Aim: find the pressure at which AlB7N8 (Pmm2) has a volume per atom of 9.17 Å³ (tolerance 0.04 Å³). Method: PBE+D3(BJ), run in VASP. We are restricted to 0, 1, 2 and 3 GPa. Any other setting cannot be run.

First run at 0 GPa: 9.71 Å³. The result is too high, and pressure lowers the volume per atom. Moved to 1 GPa accordingly, which gives 9.41 Å³. A straight line through the last two runs reaches the target at about 1.8 GPa. Nearest available setting is 2 GPa, which gives 9.18 Å³. This is close enough to 9.17 Å³, so the search ends here, after three runs.

The table below gives every run, in the order carried out.

```
pressure (GPa)  volume per atom (Å³)
0                               9.71
1                               9.41
2                               9.18
```